Target: a substitution energy of 1.51 eV, within 0.04 eV. The candidates are 12 silicon-doped crystals. Their substitution energy is calculated one by one with PET-OMat-S in UPET. Earlier calculations supply the change in volume per atom. The table gives it for every candidate.

```
candidate   crystal structure                                                              defect  change in volume (%)
GaAlP2                  I-42d                                          Si-doped, cell of 32 atoms                -0.810
Ga3InP4                   R3m  Si-doped, +3% biaxial strain in the (0001) plane, cell of 32 atoms                -0.338
Ge3N4                    P31c                                          Si-doped, cell of 28 atoms                -1.431
Al5Sb2As2P                 Cm                                          Si-doped, cell of 30 atoms                 0.123
AlGaIn2As4                I-4                                          Si-doped, cell of 32 atoms                -0.145
AlIr                     P3m1  Si-doped, −3% biaxial strain in the (0001) plane, cell of 32 atoms                -0.315
Ga5As4P                    Cm                                          Si-doped, cell of 50 atoms                -0.211
AlAs                 wurtzite                                          Si-doped, cell of 48 atoms                -0.229
CdGeAs2                 I-42d                                          Si-doped, cell of 32 atoms                -0.525
Al6CoRh                 P-6m2                                          Si-doped, cell of 32 atoms                -0.418
MgSe                rock salt                                          Si-doped, cell of 54 atoms                 0.516
SrCuP                P6_3/mmc                                          Si-doped, cell of 24 atoms                 1.298
```

Among silicon-doped crystals, a larger change in volume per atom mostly goes with a higher substitution energy. Earlier results show this. The choice of candidate follows from it.

The first candidate is Si-doped AlIr. Its substitution energy comes out at 0.50 eV.

The value falls short. A larger change in volume per atom should help. Si-doped Al5Sb2As2P has 0.123 % and gives 1.52 eV.

That is the crystal looked for. No further candidates are needed.